**Matching a required longitudinal speed of sound within a set of crystals of space group P-6m2**

The search is for a crystal among 12 crystals of space group P-6m2 whose longitudinal speed of sound is 6.893 km/s within 0.200 km/s. Calculations with PBEsol in the unnamed plane-wave code are done for one candidate at a time.

The following table lists the mean atomic mass of the candidates, which is known beforehand.

| candidate | mean atomic mass (u) |
|---|---|
| TaNb5N6 | 61 |
| Ag2AuSn | 133 |
| AlGaIn2Se6 | 80 |
| Sr2Au2AsP | 113 |
| AlMoC2 | 37 |
| Y2GaInO6 | 46 |
| InCu2Sn | 90 |
| Ta3WN4 | 98 |
| Ta2NbCN2 | 82 |
| Sc2GaInO6 | 37 |
| TiMo3N4 | 49 |
| HfTiN2 | 64 |

Previous results on crystals of space group P-6m2 were used as a guide. For these, a higher mean atomic mass has mostly been accompanied by a lower longitudinal speed of sound. The search begins with AlGaIn2Se6. Its longitudinal speed of sound comes out as 4.054 km/s. Too low a value is obtained, so the search moves to a lower mean atomic mass. AlMoC2, at 37 u, gives 8.117 km/s. The linear estimate based on the last two points gives a mean atomic mass of about 50 u. Among the candidates not yet calculated, TiMo3N4 is closest at 49 u. It gives 8.866 km/s. The rule of thumb fails for TiMo3N4, whose result is further from the target. This shows that mean atomic mass is not the whole story, and the search continues. To bring the result down, HfTiN2 was tried, having a higher mean atomic mass of 64 u. It gives 6.945 km/s. This is therefore the crystal that was being looked for, with the target of 6.893 km/s met within tolerance.